The question is which of 12 films with (001) faces that contain oxygen reaches an electron affinity of 3.6 eV, to within 0.1 eV. Each candidate is calculated separately with PBEsol, using Quantum ESPRESSO. The table below lists the band gap for each candidate. These values come from earlier calculations.

| candidate | crystal structure | film | band gap (eV) |
|---|---|---|---|
| Si2Te3O10(001) | – | 9 Å, Si at the surface | 3.276 |
| SrZnO2(001) | Pnma | 16.9 Å | 1.969 |
| Ge2SnO6(001) | C2/c | 8.0 Å | 1.071 |
| HfSO(001) | P2_13 | 8.4 Å | 2.186 |
| Ta2O5(001) | C2/c | 8.0 Å | 2.974 |
| KTcO4(001) | I4_1/a | 9.4 Å | 3.426 |
| Sc2SnO5(001) | – | 10 Å, O at the surface | 3.344 |
| SrZrO3(001) | Pnma | 8.6 Å | 3.570 |
| SiGeO4(001) | C2 | 19.0 Å | 2.811 |
| ZrHfO4(001) | P2/c | 10.6 Å | 3.360 |
| MgSiO3(001) | C2/m | 5.5 Å | 2.908 |
| NbInO4(001) | P2/c | 5.1 Å | 2.673 |

To decide which candidate to try, we use what is known about films with (001) faces that contain oxygen. Earlier results show that those with a larger band gap mostly have a smaller electron affinity. First, Sc2SnO5(001) is calculated. The result is an electron affinity of 2.1 eV. The result is below the target. The next choice is a crystal with a smaller band gap: NbInO4(001), at 2.673 eV. It gives 4.3 eV. From the last two results, a straight line points to a band gap near 2.886 eV. MgSiO3(001) is nearest among those left, with 2.908 eV, and gives 3.6 eV. This crystal meets the target of 3.6 eV within the tolerance. The search ends here, after three runs.